In this protocol the minimum direct gap of 14 crystals that contain barium is calculated one crystal after the other with rSCAN in VASP until one of them reaches 1.384 eV within 0.090 eV. The starting point is the formation energy of the candidates, taken from earlier calculations and given in the following table.

| candidate | formation energy (eV/atom) |
|---|---|
| Ba4CaO5 (I4/m) | -2.83 |
| Ba2PCl (R-3m) | -1.94 |
| BaSrZr2O6 (Fm-3m) | -3.63 |
| Ba2NCl (R-3m) | -1.59 |
| BaSrHf2O6 (Fm-3m) | -3.74 |
| BaTi2PbO6 (P4/mmm) | -3.01 |
| Ba2ZrSnO6 (P4/mmm) | -3.11 |
| BaZrAl2O6 (P4/mmm) | -3.24 |
| BaTiO3 (R3m) | -3.42 |
| BaSe (rock salt) | -2.36 |
| Ba4CdO5 (I4/m) | -2.43 |
| BaTiO3 (cubic perovskite) | -3.42 |
| Ba4MgO5 (I4/m) | -2.65 |
| Ba2TaAlO6 (P4/mmm) | -3.25 |

Earlier results for crystals that contain barium show that those with a higher formation energy mostly have a smaller minimum direct gap, and this guides the choice of the next candidate.

For Ba4CaO5, with which the search opens, the result is 2.541 eV.

The result is above the target, so we continue with Ba2PCl, a candidate with a higher formation energy (-1.94 eV/atom), and obtain 1.420 eV.

That agrees with the target of 1.384 eV closely enough, so this is the crystal in question, and the search stops.